The task is to find, among 11 crystals of space group P-3m1, a crystal whose formation energy lies within 0.060 eV/atom of -3.636 eV/atom. Candidates are calculated one after the other with r2SCAN in VASP 6.6.1. Earlier calculations provide the mean nearest-neighbour distance for every candidate, as listed in the table.

| candidate | mean nearest-neighbour distance (Å) |
|---|---|
| La2YAl3O9 | 2.0250 |
| Ta4V6GaSi | 2.5834 |
| CaZn2N2 | 2.1698 |
| Li6Br3N | 2.3411 |
| ZrTa2C3 | 2.2536 |
| PtMo | 2.7331 |
| MgZn2N2 | 2.0827 |
| Ga3Ag2 | 2.6542 |
| SrAl2C2 | 2.2370 |
| In4Cu7Pd | 2.6312 |
| SrZn2N2 | 2.2337 |

Among crystals of space group P-3m1, a larger mean nearest-neighbour distance has mostly gone with a higher formation energy in earlier results, and the search uses this as a guide. For the first candidate, SrZn2N2, the calculated formation energy is -0.458 eV/atom. This is too high, so a crystal with a smaller mean nearest-neighbour distance is next: La2YAl3O9, whose mean nearest-neighbour distance is 2.0250 Å. It gives -3.646 eV/atom. This matches the target of -3.636 eV/atom, so the search stops with this crystal.